# Searching crystals with the half-Heusler structure for a target heat capacity at 300 K

Among 10 crystals with the half-Heusler structure, the workflow searches for one with a heat capacity at 300 K of 22.5 J/(K·mol of atoms) within 0.1 J/(K·mol of atoms). The heat capacity at 300 K is obtained from PBEsol calculations in VASP, one candidate at a time. For each candidate, the mean nearest-neighbour distance is already known from previous calculations and is listed below.

```
candidate  mean nearest-neighbour distance (Å)
VCoSi                                   2.3224
MgAuSn                                  2.7782
RuMoSi                                  2.4917
LiHgP                                   2.6251
RbKTe                                   3.5855
HfPdSi                                  2.5975
LiCdP                                   2.6173
ScPdSb                                  2.7253
ZrPtGe                                  2.6559
VFeSb                                   2.4778
```

The choice of candidates is guided by earlier results for crystals with the half-Heusler structure: there, a larger mean nearest-neighbour distance mostly comes with a higher heat capacity at 300 K.

1. The search begins with ScPdSb, which gives 23.9 J/(K·mol of atoms).
2. Since the value is too high, a candidate with a smaller mean nearest-neighbour distance is chosen next. This is VCoSi, whose mean nearest-neighbour distance is 2.3224 Å, and its result is 21.2 J/(K·mol of atoms).
3. By a straight line through the two latest results, the target lies near a mean nearest-neighbour distance of 2.5164 Å. So next is RuMoSi, at 2.4917 Å: 22.4 J/(K·mol of atoms).

This crystal is the one that was looked for, so the search ends here.